This section searches for the pressure that brings the density of TiNbC2 (P4/mmm) to 6.468 g/cm³, within 0.005 g/cm³. All runs use PBE in GPAW 26.7.0. For this question, the available settings are 0, 1.5, 3 and 4.5 GPa, and we cannot compute any values in between.

We begin with a run at 0 GPa, which gives 6.369 g/cm³. So far the result is too low. We know that pressure raises the density. This points to 1.5 GPa, which yields 6.403 g/cm³. Drawing a straight line through the last two results, we place the target at about 4.4 GPa. At 4.5 GPa, the nearest setting we can use, the result is 6.469 g/cm³. Since the value is within the tolerance, the search ends.